We searched 11 crystals that contain strontium for one with a formation energy of -1.43 eV/atom, to within 0.10 eV/atom. Candidates were calculated one after the other with PBE in VASP 6.6.1.

Earlier calculations give the volume per atom of every candidate. These values are collected in the table below.

| candidate | volume per atom (Å³) |
|---|---|
| SrZrAl4Pd4 (P4mm) | 18.82 |
| BaSrDyNbO6 (F-43m) | 15.22 |
| Sr2NbBiSe6 (P4/mmm) | 30.51 |
| Sr2TiSnO6 (P4/m) | 13.01 |
| SrAs2H4O8 (P-1) | 12.38 |
| SrZn2Ga2 (P4/nmm) | 20.91 |
| Sr2NCl (R-3m) | 23.57 |
| SrNi4Sn2 (I4/mcm) | 17.32 |
| Sr2ScTaO6 (C2/m) | 13.45 |
| Sr2Mn6As5 (I4/mmm) | 19.90 |
| Sr3Al4Co4 (I-43m) | 19.93 |

In earlier results for crystals that contain strontium, the volume per atom and the formation energy mostly rise together, so that a larger volume per atom goes with a higher formation energy. We use this to pick candidates.

The search begins with Sr2ScTaO6. Its formation energy is -3.22 eV/atom. The result falls short of the target, which points to a crystal with a larger volume per atom. For Sr2NCl, with 23.57 Å³, the value is -1.44 eV/atom. This crystal is the one we were looking for, and the search ends here.